The task in this entry is to find, among 9 crystals of space group P-42m, one whose minimum optical phonon frequency is 41.8 cm⁻¹ within 5.0 cm⁻¹. Each candidate is calculated separately with MACE-MPA-0+D3(BJ) in MACE 0.3.16.

I list the candidates with their mean atomic mass, which is known in advance.

```
candidate   mean atomic mass (u)
Al4SbAsP2                  45.82
Ga4SbAsP2                  67.19
ScAlB2N4                   18.70
Al2GaInSb4                 90.69
ScAlIn2N4                  44.70
In4SbAsP2                  89.74
ScAlGa2N4                  33.43
MgZn2SnO4                  42.22
Al2GaInN4                  36.82
```

For crystals of space group P-42m, earlier results show that a lower minimum optical phonon frequency mostly comes with a higher mean atomic mass. This guides my choice among the candidates.

I start with Al2GaInN4 and obtain 152.3 cm⁻¹.

To bring the value down I take In4SbAsP2, whose mean atomic mass of 89.74 u is higher. It yields 49.2 cm⁻¹.

That is too high, so I turn to a crystal with a higher mean atomic mass: Al2GaInSb4, whose mean atomic mass is 90.69 u. It gives 45.1 cm⁻¹.

This is the crystal I was looking for.